Selection among crystals that contain lutetium by band gap

Target: band gap = 2.355 eV ± 0.200 eV. Candidates: 11 crystals that contain lutetium. Method: r2SCAN+rVV10 in VASP 6.6.1, one candidate per run. Before the calculations reported here, each structure was relaxed using r2SCAN. For every candidate the mean atomic mass is available in advance:

| candidate | mean atomic mass (u) |
|---|---|
| LuYSi2O7 (C2/m) | 39.28 |
| LuInN2 (I4_1/amd) | 79.45 |
| Cs2LiLuCl6 (R-3m) | 66.04 |
| CsLuS2 (R-3m) | 93.00 |
| La2LuAl3O9 (Cmmm) | 45.18 |
| Lu2S3 (R-3c) | 89.22 |
| Rb2LiLuCl6 (R-3m) | 56.55 |
| LuGa3Te4 (I422) | 111.82 |
| LuAgSe2 (P2_12_12_1) | 110.20 |
| K2LiLuCl6 (R-3m) | 47.28 |
| LuGaIn2O6 (P-6m2) | 57.03 |

In earlier results for crystals that contain lutetium, the band gap mostly falls as the mean atomic mass rises: a higher mean atomic mass goes with a smaller band gap. The candidates are chosen accordingly.

Run 1: LuAgSe2, 1.570 eV. Too low. Next: Lu2S3, with a lower mean atomic mass (89.22 u). Result: 2.845 eV. From a straight line through the two latest results, the mean atomic mass sought is about 97.28 u, so CsLuS2, whose mean atomic mass of 93.00 u is nearest among those remaining, is calculated next. It gives 2.378 eV. With this result the crystal matches the target of 2.355 eV within the tolerance, and the search stops.